The question is which strain along [100] under uniaxial stress gives GaAl3As4 (Amm2) a maximum zone-centre phonon frequency without LO shift of 396.05 cm⁻¹, within 0.90 cm⁻¹. It was answered by calculations with r2SCAN+D3(BJ)-ATM in the unnamed code. Calculations are available only at the following settings: -3, -1.5, 0, +1.5 and +3 %.

The search begins at +3 %, which gives 382.39 cm⁻¹. The first run sat at one end of the available settings and its value came out too low. That leaves only the settings on one side, so the next run uses +1.5 %, which gives 386.64 cm⁻¹.

From the last two runs, a linear estimate places the target at about -1.8 %. At -1.5 %, the closest available setting, the result is 395.91 cm⁻¹. This is within the tolerance of the target, so the search stops here after three runs.